### Finding the biaxial strain in the (10-10) plane that gives NiPd (WC type) a desired volume per atom

The question addressed here is at which biaxial strain in the (10-10) plane the volume per atom of NiPd (WC type) reaches 12.568 Å³, within 0.020 Å³, and it is answered by AM05 calculations in VASP. Calculations are available only at -1.5, -0.75, 0, +0.75 and +1.5 %, so the answer can be given only in terms of these settings.

The search begins at +0.75 %, where the calculation yields 12.793 Å³. It is established that stretching a crystal usually gives it more volume. As the value found up to this point is too high, the search continued at 0 %, where the calculation gave 12.699 Å³.

From a straight line through the last two results, the target should be reached at about -1.05 %, and the run at the nearest available setting, -0.75 %, yields 12.611 Å³. The direction was right but the step was too small, so the search moves on to -1.5 %, where the result is 12.528 Å³. Since the target of 12.568 Å³ falls between the results at -1.5 % and -0.75 %, two adjacent settings, and neither is within the tolerance, the search concludes without a match. The nearer of the two is -1.5 %, which gave 12.528 Å³, and a linear interpolation suggests that the target would be reached near -1.14 %.